### The strain along [0001] under uniaxial stress at which BaSi2 (CdI2 type) attains a given mean nearest-neighbour distance

The question is at which strain along [0001] under uniaxial stress the mean nearest-neighbour distance of BaSi2 (CdI2 type) reaches 2.719 Å, within 0.001 Å. Calculations with PBEsol in SIESTA answer it. Runs could be performed at -2.4, -1.2, 0, +1.2 and +2.4 % and at no other settings.

The first run, at 0 %, gives 2.710 Å.

It is known that stretching a crystal usually moves its atoms apart. As the current value is too low, the next run uses +2.4 % and gives 2.720 Å.

With this value inside the tolerance, no further runs are needed.

An interpolation between the runs places exactly 2.719 Å at about +2.16 %.